# Finding the biaxial strain in its plane that gives MnBr2 (single layer) a chosen band gap

Here we search for one setting. What biaxial strain in its plane brings the band gap of MnBr2 (single layer) to 1.62 eV? We accept any result within 0.01 eV. The runs use GPAW with PBE. Runs are possible at 0, +0.5, +1 and +1.5 %, and at no other setting.

Run one, at 0 %, gives 1.58 eV. The first run sat at the edge of the available settings. Its result was too low, so every remaining candidate lies on one side. We try +1 % and get 1.64 eV. A linear estimate gives about +0.67 %. We pick +0.5 %, the closest available setting. The run gives 1.61 eV. That is within the tolerance, so the search ends.